## Finding the biaxial strain in the (001) plane at which SrCaTi2O6 (Pmm2) reaches a chosen minimum direct gap

For SrCaTi2O6 (Pmm2), the question is what biaxial strain in the (001) plane gives a minimum direct gap of 2.57 eV, within 0.02 eV. Runs at different settings were calculated in VASP 6.6.1 with PBE. Only a fixed set of settings is available for the runs, namely -1.5, -1, -0.5 and 0 %.

A first run is made at 0 %, and it gives 2.39 eV.

Since the first result was too low and it came from the setting at the very end of the range, the search had to move in the only direction left. This led to −0.5 %, which gave 2.48 eV.

Following a straight line through the last two points, the target should be reached at about −1.00 %. At −1 %, the closest setting available, the result is 2.58 eV.

This is within the tolerance of the target, so the search ends here.

For reference, the runs described so far are summarised below in the order in which they were done.

| strain (%) | minimum direct gap (eV) |
|---|---|
| 0 | 2.39 |
| −0.5 | 2.48 |
| −1 | 2.58 |